We look for a crystal among 13 crystals that contain selenium whose density is 10.017 g/cm³, to within 0.200 g/cm³. Each candidate is calculated in turn, using PBEsol in the unnamed plane-wave code. Each candidate's mean atomic mass is already known. The table below shows these values.

```
candidate	structure	mean atomic mass (u)
NaLiIn2Se4	C222_1	71.9
TaVSe8	P422	86.4
Hg3Se2S	P3m1	132.0
Ge2SeS3	P1	53.4
Hg8Te4Se3S	C2/m	149.0
Ti3SeS2	Cm	47.8
ZnHgSe2	Pmn2_1	106.0
Hf2SiGeSe2	P-4m2	102.6
Sc4Te3Se3	Pm	80.0
MoSeO	P2_13	63.6
Ge4TeSe2S5	Cm	61.4
Sr5TeSe4	I4/m	88.2
SiSnSe2S2	C2	61.5
```

Among crystals that contain selenium, a higher mean atomic mass mostly goes with a higher density. The search uses this rule to choose the next candidate.

1. The first candidate is MoSeO. Its density comes out as 7.370 g/cm³.
2. The target is higher than this result. A candidate with a higher mean atomic mass is therefore chosen. Hf2SiGeSe2, at 102.6 u, gives 9.499 g/cm³.
3. The target is estimated at a mean atomic mass of about 112.1 u by a straight line through the last two points, and ZnHgSe2, with 106.0 u, is the closest remaining choice. It gives 6.943 g/cm³.
4. Against the trend, ZnHgSe2 gives a result further from the target. The search goes on, with mean atomic mass as a guide but not a rule. Since the result was below the target, I moved to a higher mean atomic mass and took Hg8Te4Se3S (149.0 u). This gave 10.065 g/cm³.

This crystal meets the requirement. The search ends after four runs.